The task is to find, among 13 films that contain oxygen, a crystal whose minimum direct gap is 1.96 eV within 0.10 eV. I run RPBE in SIESTA 5.4.2 for one candidate after another. For each candidate, the mean nearest-neighbour distance is known from earlier work, and I collect the values in the following table.

```
candidate         crystal structure                    film  mean nearest-neighbour distance (Å)
SiO2(100)                    rutile                   8.4 Å                               1.7567
ZrSiO4(110)                I4_1/amd                   4.7 Å                               1.7547
Si2Sn3O10(001)                    –  8 Å, Si at the surface                               1.8265
In2O3(10-11)                   R-3c                   4.6 Å                               2.1297
ZnP2O6(001)                    C2/c                   4.7 Å                               1.5865
SnO2(001)                         –  8 Å, Sn at the surface                               2.0405
Zr3Hf3Se4O8(001)                  –  8 Å, Se at the surface                               2.2168
Ta2O5(010)                     Cmmm                  13.1 Å                               1.9491
ZrHfO4(001)                       –   8 Å, O at the surface                               2.0327
Zr3Hf3S4O8(001)                   –   8 Å, S at the surface                               2.1742
SiGeO4(110)                  I4_1md                   8.6 Å                               1.7946
GeO2(0001)                   P3_221                   7.7 Å                               1.8051
TiO2(100)                  P4_2/mnm                  11.5 Å                               1.8919
```

For films that contain oxygen, a larger mean nearest-neighbour distance has mostly gone with a smaller minimum direct gap in earlier results, and this guides my choice. For In2O3(10-11), the first candidate, I get a minimum direct gap of 1.02 eV. The result is below the target. I therefore choose Ta2O5(010), with a smaller mean nearest-neighbour distance of 1.9491 Å, and get 1.93 eV. This is the crystal I was after, which ends the search.